The target was a longitudinal speed of sound of 5.5 km/s, within 0.1 km/s, among 10 crystals that contain iron. Each candidate was calculated separately with PET-OMat-S in UPET.

The known values of mean atomic mass for the candidates were:

| candidate | mean atomic mass (u) |
|---|---|
| Fe2Ni4Pt3 (C2/m) | 103.52 |
| Fe3SnC (Pm-3m) | 59.65 |
| GdFe2Ge2 (I4/mmm) | 82.84 |
| Fe3Ni2Pt (C2/m) | 80.00 |
| MnFeNi5Pt (Pmm2) | 74.92 |
| ZrFePd (Imma) | 84.50 |
| TiFe (CsCl type) | 51.86 |
| FeN (I4/mmm) | 34.93 |
| Fe2CoPt (P2/m) | 91.43 |
| AlFeBi2O6 (R-3) | 59.68 |

Earlier results for crystals that contain iron had shown that those with a higher mean atomic mass mostly had a lower longitudinal speed of sound. This guided the choice of candidates.

1. AlFeBi2O6 was calculated first and gave 5.2 km/s.
2. The result fell short of the target, and TiFe, whose mean atomic mass was 51.86 u, was chosen for its lower mean atomic mass. It gave 6.8 km/s.
3. A linear estimate from the last two results placed the target near a mean atomic mass of 58.21 u. The closest remaining candidate was Fe3SnC, at 59.65 u, which gave 6.4 km/s.

The search ended without a match. From the results so far and the rule that guided the search, the wanted crystal was expected to have a mean atomic mass between 59.65 u and 59.68 u, but none of the untried candidates fell in that range. The closest result was that of AlFeBi2O6, at 5.2 km/s.